## Finding a crystal with a chosen density among crystals of three elements

The question is which of 10 crystals of three elements has a density of 5.58 g/cm³, within 0.10 g/cm³. The density is calculated with LDA in CP2K 2026.2, one candidate at a time. The mean atomic mass of each candidate, known in advance, is listed here.

```
candidate  structure  mean atomic mass (u)
Sc3AlN4        Pm-3m                    27
AlGa2N3         Imm2                    35
Hg2SeS            Cm                   128
SnSiO4         F-43m                    35
ScInO3            Cm                    42
Zr2SiAs       Pmn2_1                    71
AlBSb2           R3m                    70
MnMoH           P3m1                    51
AlIn3As4       P-43m                    84
ScGaN2          C2/m                    36
```

What helps in picking candidates is that, for crystals of three elements, earlier results mostly pair a higher mean atomic mass with a higher density.

Starting with AlGa2N3, the result is 5.31 g/cm³. To bring the value up, the next candidate needs a higher mean atomic mass. That is ScInO3, with 42 u, which gives 5.63 g/cm³. So this crystal is the one, found after two runs.